### Search over pressure for a target mean nearest-neighbour distance in V2Ni (antifluorite)

We search for the pressure at which the mean nearest-neighbour distance of V2Ni (antifluorite) reaches 2.4060 Å within 0.0030 Å, using PBE calculations in GPAW. The available settings are limited to 0, 3, 6 and 12 GPa.

At 0 GPa, the first calculation yields 2.4219 Å. So far the result is too high. From physics, pressure usually brings the atoms closer together. This points to 3 GPa, and the run gives 2.4072 Å. This value is within the tolerance, which ends the search.